We want to know at which biaxial strain in the (0001) plane the volume per atom of Cd3HgSe2S2 (P3m1) comes to 27.9 Å³, allowing 0.1 Å³ either way. r2SCAN calculations in VASP will tell us. You can only run the calculation at the following settings: -1, 0, +1 and +2 %.

Starting at 0 %, we obtain 27.3 Å³. The current value is too low. We know that stretching a crystal usually gives it more volume. That points to +1 % as the next setting, and it gives 27.6 Å³. A straight line through the last two runs reaches the target at about +2.0 %. The nearest available setting is +2 %, which gives 27.9 Å³. This lies within the tolerance of the target, so no further runs are needed.